# Worked example: choosing from crystals that contain molybdenum by density

Here we search 14 crystals that contain molybdenum for a density of 5.2 g/cm³, allowing 0.3 g/cm³ either way. Every calculation is an r2SCAN run in GPAW 26.7.0, made for one candidate before moving on.

The table lists the candidates together with their mean atomic masses, which are already known.

| candidate | structure | mean atomic mass (u) |
|---|---|---|
| GaMo3 | Pm-3n | 89.4 |
| ZrMoSi | P-62m | 71.8 |
| Ti2VMoSi8 | C222 | 38.9 |
| Ba2CoMoO6 | Fm-3m | 52.6 |
| BaSrCaMoO6 | F-43m | 45.7 |
| W3Mo5 | P2/m | 128.9 |
| TiMoSi4 | F222 | 42.7 |
| NbW2Mo | P2/m | 139.1 |
| Nb3Al2Mo3 | Pmm2 | 77.6 |
| TaMoN | I-4m2 | 97.0 |
| Ti3MoN2 | Imm2 | 44.6 |
| V2WMo | Heusler | 95.4 |
| Hf4Mo2CN5 | P-3m1 | 82.3 |
| Ta2WMoP4 | Pmm2 | 95.7 |

We are guided by earlier results for crystals that contain molybdenum: within this group, a higher mean atomic mass mostly goes with a higher density. The search opens with NbW2Mo, which gives 14.2 g/cm³. That is too high, so we turn to a crystal with a lower mean atomic mass: Ba2CoMoO6, whose mean atomic mass is 52.6 u. It gives 6.6 g/cm³. To bring the value down, we move to Ti2VMoSi8, whose mean atomic mass of 38.9 u is lower. Its result is 4.8 g/cm³. Drawing a straight line through the two most recent results, we expect the target near a mean atomic mass of 41.9 u. The closest remaining candidate is TiMoSi4, at 42.7 u, which yields 5.2 g/cm³. This is the crystal that meets the target of 5.2 g/cm³, and we stop after four runs.